The question here is the biaxial strain in the (001) plane at which Sc3AlN4 (C2/m) attains a maximum zone-centre phonon frequency without LO shift of 683 cm⁻¹, within 2 cm⁻¹, and it is answered by calculations with PBEsol in the unnamed plane-wave code. Runs could be performed at -2.4, -1.6, -0.8 and 0 % and at no other settings.

To begin with, a run at −2.4 % gives 696 cm⁻¹. With the first run placed at the extreme end of the range and its result too high, the search could only move in one direction. −0.8 % was therefore tried next, giving 674 cm⁻¹.

Drawing a straight line through the last two results puts the target near −1.45 %, so the next run is at −1.6 %, the closest setting available. It gives 684 cm⁻¹. Since this is within the tolerance of the target value, the search was complete after three runs.

All of the runs just described appear in the table below, arranged in the order they were performed.

| strain (%) | max. phonon at Γ, no LO shift (cm⁻¹) |
|---|---|
| −2.4 | 696 |
| −0.8 | 674 |
| −1.6 | 684 |